# Finding the biaxial strain in the (11-20) plane that gives Al2Ga3InN6 (R3) a target mean nearest-neighbour distance

At which biaxial strain in the (11-20) plane does the mean nearest-neighbour distance of Al2Ga3InN6 (R3) come to 1.9352 Å, within 0.0010 Å? We answer this with PET-OMat-S calculations in UPET 0.3.1. Runs are available at -3, -2, -1 and 0 % and at no other setting.

A first calculation at 0 % gives 1.9441 Å. With the value too high, the study turns to the side that the physics favours, because stretching a crystal usually moves its atoms apart. It runs −2 % and obtains 1.9263 Å.

The last two runs define a straight line that hits the target at about −1.0 %. We calculate at the nearest available setting, −1 %, which gives 1.9350 Å. The value is close enough to the target, so the search concludes after three runs.